We need the strain along [010] under uniaxial stress that brings the uniaxial stress of AlSb (Cmcm) to 0.8 GPa, within 0.1 GPa. Runs are made with PBEsol in the unnamed plane-wave code. We can run at -3, -1.5, +1.5 and +3 % and at no other setting.

Run 1 at -3 % gives -0.8 GPa. It is known that more stretching needs more tensile stress. The value is too low, so -1.5 % is the next setting. It gives -0.4 GPa.

A linear estimate puts the target near +3.0 %. The run at +3 %, the nearest available, gives 1.5 GPa. A straight line through the last two runs reaches the target at about +1.3 %. The nearest available setting is +1.5 %. It gives 0.8 GPa. This falls within the tolerance, and the search is done.